Matching a target effective electron mass among crystals of three elements

This search uses r2SCAN in VASP to calculate the effective electron mass of 13 crystals of three elements, one at a time, until one comes to 1.94 mₑ within 0.07 mₑ.

Here is the band gap for each candidate, taken from earlier calculations.

\begin{tabular}{lrr}
\hline
candidate & structure & band gap (eV) \\
\hline
Na2HgSe2 & I4/mmm & 1.418 \\
GaPO4 & I-4 & 5.526 \\
ZrGe2O6 & Immm & 1.257 \\
InAgO2 & R-3m & 0.703 \\
SiS2O6 & P2\_1/c & 5.942 \\
Sr4H3F5 & P-43m & 5.127 \\
CsBaBr3 & Pnma & 5.017 \\
RbZnF3 & cubic perovskite & 4.601 \\
Ca3WO6 & R-3 & 3.771 \\
K4ICl3 & Pm-3m & 5.216 \\
Sc3Al2N5 & I4/mmm & 0.697 \\
SiGe5N8 & F-43m & 2.473 \\
TaNb3N4 & Cm & 0.568 \\
\hline
\end{tabular}

In earlier results for crystals of three elements, a larger effective electron mass mostly came with a larger band gap, so the band gap serves as a guide.

For the first candidate, Sc3Al2N5, the calculated effective electron mass is 0.26 mₑ.

Below target. Next is GaPO4, chosen for its larger band gap (5.526 eV), and it gives 0.55 mₑ.

That is too low, so a crystal with a larger band gap is next: SiS2O6, whose band gap is 5.942 eV. It gives 1.98 mₑ.

This crystal meets the target, so the search is done.